Here's the question: at which strain along [100] under uniaxial stress does the uniaxial stress of KHF2 (I4/mcm) reach 0.62 GPa, to within 0.06 GPa? We answer it with MACE-MPA-0 calculations in MACE 0.3.16. Our options for the calculation are -1.5, -0.75, +0.75 and +1.5 %. Any answer has to be one of these.

Our first run is at +0.75 %, and it returns 0.31 GPa. Here is the reasoning. The value is too low, and more stretching needs more tensile stress. Following that, we pick +1.5 % and get 0.62 GPa. Close enough to 0.62 GPa, and the search ends after two runs.